Which of these 10 crystals that contain lead has a band gap of 0.700 eV, within 0.100 eV? We find out by calculating one candidate after another with LAK in VASP. All structures were first relaxed with PBE. The calculations here then started from them.

The table lists the known mean atomic mass of each candidate.

```
candidate	structure	mean atomic mass (u)
ZnPb3Se2S2	I4/mmm	113.6
CaPb2TeO6	Fm-3m	67.8
Zn2PbAsP	P4mm	88.8
Ba3Nb2PbO9	P6_3/mmc	63.3
HfTiPb2O6	P4/mmm	73.7
Sr2TiPbO6	I4/m	52.6
SrZr3Pb2O9	P4/mmm	61.3
CdPbTeSe	R3m	131.5
Sn2Pb2TeSeS2	Pmm2	115.3
HfPbSO2	P4/mmm	89.9
```

In earlier results for crystals that contain lead, mean atomic mass and band gap mostly move in opposite directions: a higher mean atomic mass, a smaller band gap. That tells us where to look.

We start with SrZr3Pb2O9, which gives 3.211 eV. The result is above the target, so we move to a higher mean atomic mass. Sn2Pb2TeSeS2 has 115.3 u and gives 0.000 eV. The result is below the target, so we move to a lower mean atomic mass. HfPbSO2 has 89.9 u and gives 2.132 eV. On a straight line through the last two points, the target needs a mean atomic mass of roughly 107.0 u. Nearest among those left: ZnPb3Se2S2, at 113.6 u. It gives 0.766 eV. That matches the target of 0.700 eV, so this crystal is the one, found after four runs.